# Finding the biaxial strain in the (0001) plane that gives V2SeS3 (P-6m2) the wanted density

At which biaxial strain in the (0001) plane does the density of V2SeS3 (P-6m2) reach 4.41 g/cm³, within 0.01 g/cm³? To answer this, we ran PBE+D3(BJ) calculations in VASP. The available runs cover -1.5, 0, +1.5 and +3 %, and nothing in between or beyond.

The search begins at 0 %, with a result of 4.51 g/cm³.

The value so far is too high. Since stretching a crystal usually lowers its density, the next setting to try is +1.5 %, which gives 4.40 g/cm³.

That counts as a match for the target, and the search ends here after two runs.